For 11 crystals of space group P-4m2 that contain nitrogen, the aim is to find one with a volume per atom of 14.852 Å³ (tolerance 0.400 Å³). The volume per atom was obtained one candidate at a time, using PET-OMAD-S in UPET. For each candidate, the mean atomic mass is already available:

```
candidate	mean atomic mass (u)
RbHfCuN2	71.10
AlBN2	16.45
NaCuMoN2	42.10
B2PN	16.65
YInAs2N4	51.20
CsHfCuN2	80.59
Al3InAs2N2	46.70
GaBN2	27.14
InBN2	38.41
Ni2BrN	52.82
B2SbN	39.35
```

Among crystals of space group P-4m2 that contain nitrogen, mean atomic mass and volume per atom mostly rise together according to earlier results. This trend was used to pick the next candidate. B2SbN was calculated first and gives 11.661 Å³. This is too low, so a crystal with a higher mean atomic mass is taken next: YInAs2N4, with a mean atomic mass of 51.20 u. It gives 12.874 Å³. The linear estimate based on the last two points gives a mean atomic mass of about 70.52 u. Among the candidates not yet calculated, RbHfCuN2 is closest at 71.10 u. It gives 17.966 Å³. From a straight line through the two most recent results, a mean atomic mass of about 58.93 u is expected to meet the target. Ni2BrN, with 52.82 u, is nearest among those left and yields 14.577 Å³. This crystal is thus the one that was sought, found after four runs.